This section seeks the pressure that brings the density of CaTi2PbSO5 (Amm2) to 5.3 g/cm³, within 0.1 g/cm³. The calculations are done with PET-OMat-S in UPET. Within this work, runs are possible at 0, 2.5, 5 and 10 GPa and at no other settings.

The first run, at 0 GPa, gives 5.0 g/cm³.

It is known that pressure raises the density. With the present value too low, the next run therefore uses 2.5 GPa, which yields 5.1 g/cm³.

The last step went the right way but not far enough, so the next run is at 5 GPa, further on. It gives 5.3 g/cm³.

With this value inside the tolerance, the search is complete after three runs.

Gathered here, in order of execution, are all the runs discussed in the preceding paragraphs.

```
pressure (GPa)  density (g/cm³)
0                           5.0
2.5                         5.1
5                           5.3
```